## Screening crystals that contain vanadium by formation energy

The task: find one of 12 crystals that contain vanadium whose formation energy is -0.7049 eV/atom, within 0.0900 eV/atom. We calculate candidates one by one with PBEsol in CP2K 2026.2.

The mean atomic mass needs no new calculation. The table shows it for each candidate.

```
candidate            mean atomic mass (u)
TaNb2VO10 (Amm2)                       41
V2SiS2N2 (P-6m2)                       32
KVSeO (Pmm2)                           46
HfVB2 (Pmc2_1)                         63
HfVSn2O8 (Immm)                        50
NbVO4 (P-42_1m)                        35
VMoC (I-4m2)                           53
V3B3N8 (P-6)                           21
YV2InO8 (I-4)                          36
Ba2VBiN4 (P4mm)                        74
Hf3V3Al6C10 (P-3m1)                    44
Nb5V2 (C2/m)                           81
```

The choice follows a trend from earlier results for crystals that contain vanadium: a higher mean atomic mass mostly comes with a higher formation energy.

The first candidate is Nb5V2. Its formation energy comes out as 0.0488 eV/atom. The result lies above the target. The next candidate needs a lower mean atomic mass. We take HfVB2 (63 u) and get -0.7893 eV/atom. That matches the target of -0.7049 eV/atom, and we stop here after two runs.